We want the density of states near the Fermi level of ZrHfN2 (P-6m2) to be 0.632 states/eV per atom, within 0.007 states/eV per atom, and vary the thickness of a film with (11-20) faces to get there. The calculations use vdW-DF-cx in SIESTA. These values rest on structures relaxed earlier with PBEsol. The calculations are limited to 4.7, 6.3, 7.9 and 9.4 Å, and no other settings are possible.

The first run, at 7.9 Å, gives 0.526 states/eV per atom. The value is below the target. With a single point the direction is not yet known, so we try 9.4 Å next and get 0.497 states/eV per atom. Since the last step went the wrong way, we try 6.3 Å instead and obtain 0.562 states/eV per atom. Not far enough yet. The next setting, 4.7 Å, lies further in the same direction and gives 0.630 states/eV per atom. Since this lies within the tolerance, the setting is accepted and the search ends.